At which biaxial strain in the (001) plane does In4TeSe2S (Fmm2) have a density of 5.49 g/cm³? We accept a deviation of 0.01 g/cm³. The calculations use PBE in CP2K. Only the settings -3, -2, -1 and 0 % can be used for the runs.

We start at 0 %. The result is 5.36 g/cm³. The value so far is too low. Since stretching a crystal usually lowers its density, we move to −2 %. It gives 5.49 g/cm³. This lies within the tolerance. The search took two runs.